The aim is to find the share of Co replaced by Pd at which the lattice parameter c of Co (hcp) reaches 4.230 Å, within 0.030 Å. This is determined by calculations with SevenNet-0 in SevenNet. No settings other than 0, 37.5, 50, 75 and 100 % are accessible to calculation.

The initial run is made at 75 % and gives 4.457 Å. The result exceeds the target, but one run does not indicate the direction of change. A second run at 100 % gives 4.564 Å. A straight line through the last two runs reaches the target at about 22 %. The nearest available setting, 37.5 %, gives 4.218 Å. This satisfies the tolerance. In total the search comprised three runs.

The following table gives all runs in order of execution.

```
share replaced (%),c (Å)
75,4.457
100,4.564
37.5,4.218
```